## Screening crystals of space group P6/mmm by their density of states near the Fermi level

This section shows how to search a set of 10 crystals of space group P6/mmm for a density of states near the Fermi level of 0.32 states/eV per atom, within 0.02 states/eV per atom. The density of states near the Fermi level of each candidate is calculated in turn with PBE in SIESTA 5.4.2. The following table gives the mean nearest-neighbour distance for every candidate. These values were obtained in earlier calculations.

| candidate | mean nearest-neighbour distance (Å) |
|---|---|
| BaLi5 | 3.153 |
| ScP2 | 2.556 |
| CaZn5 | 2.656 |
| LaCu2 | 2.716 |
| Ti | 2.710 |
| LaZn5 | 2.699 |
| HfB2 | 2.052 |
| Ta | 2.730 |
| CaZn2 | 2.783 |
| MoB2 | 1.975 |

Among crystals of space group P6/mmm, a larger mean nearest-neighbour distance has mostly gone together with a higher density of states near the Fermi level in earlier results. This helps us decide which candidate to try next.

Our starting candidate is LaZn5, whose density of states near the Fermi level is found to be 0.39 states/eV per atom. Because this is too high, the next run is for CaZn5, a crystal with a smaller mean nearest-neighbour distance (2.656 Å). It yields 0.33 states/eV per atom. Its value matches the target of 0.32 states/eV per atom within the tolerance, so this crystal is the one we sought.